Calculations with HSE06+D3 in VASP 6.6.1 are used to determine the pressure at which H3C4S2NO (P-1) attains a lattice parameter a of 4.75 Å, to within 0.04 Å. The search is confined to the settings 0, 1.5, 3 and 6 GPa, since these are the only ones at which a run can be made.

A first calculation at 1.5 GPa yields 4.64 Å. It is known that pressure usually shortens the lattice parameters. With the current value too low, this fixes the side on which the search must continue, and the run with 0 GPa returned 4.82 Å. The search ends without a setting that meets the tolerance. The neighbouring settings 0 GPa and 1.5 GPa give results on either side of 4.75 Å, but neither lies close enough to it. The nearer of the two is 0 GPa, with 4.82 Å, and a straight line between the two results reaches 4.75 Å at about 0.6 GPa.